Searching crystals that contain arsenic for a target estimated Vickers hardness

Among 17 crystals that contain arsenic, one with an estimated Vickers hardness of 5.67 GPa to within 0.10 GPa is sought. Each candidate in turn is calculated with PET-OMat-S+D3(BJ) in UPET.

Previous calculations provide the bulk modulus for all candidates.

```
candidate      structure  bulk modulus (GPa)
Ga2AsP                Cm                  74
Ga4InAsP4            I-4                  75
Al2GaInSbAsP2         Cm                  64
Al4As3P            P-43m                  76
GaIn2As3           I-4m2                  57
B4Sb2AsP           I-42m                 119
Al3In2SbAs4          R3m                  60
In2AsP              P3m1                  58
Al5Ga3Sb7As           P1                  54
Al5InAs6            C222                  70
AlGa2In3As6         P3m1                  61
In3As2P           P6_3mc                  56
Ga4Sb2AsP          P-4m2                  60
Ga2InAs3            P3m1                  60
Al4AsP3            P-4m2                  84
Al2AsP            Pmn2_1                  81
Al2Ga4As3P3         P3m1                  74
```

Previous results for crystals that contain arsenic show bulk modulus and estimated Vickers hardness rising mostly together, those with a higher bulk modulus having a higher estimated Vickers hardness. This guides the selection.

The calculation for the first candidate, Ga4Sb2AsP, yields 5.30 GPa.

To raise the value, a crystal with a higher bulk modulus is needed. AlGa2In3As6, with 61 GPa, gives 4.41 GPa.

The rule of thumb fails for AlGa2In3As6, whose result lies further from the target. Other things besides the bulk modulus matter, and the search continues. Since the value is too low, Al5InAs6 is chosen next for its higher bulk modulus of 70 GPa. It yields 5.61 GPa.

This crystal meets the target, and the search ends after three runs.